# Finding the biaxial strain in the (001) plane that gives FeCoSiGe (P2_1) a chosen density

We want to know at which biaxial strain in the (001) plane the density of FeCoSiGe (P2_1) reaches 7.58 g/cm³, within 0.01 g/cm³. We answer this with PBE calculations in VASP. Runs are available at 0, +0.5, +1 and +1.5 % and at no other settings.

The first run, at +0.5 %, gives 7.53 g/cm³.

The value obtained so far is too low. Since stretching a crystal usually lowers its density, the next run uses 0 %, which gives 7.58 g/cm³.

The result is close enough to the target of 7.58 g/cm³, and no further runs are needed.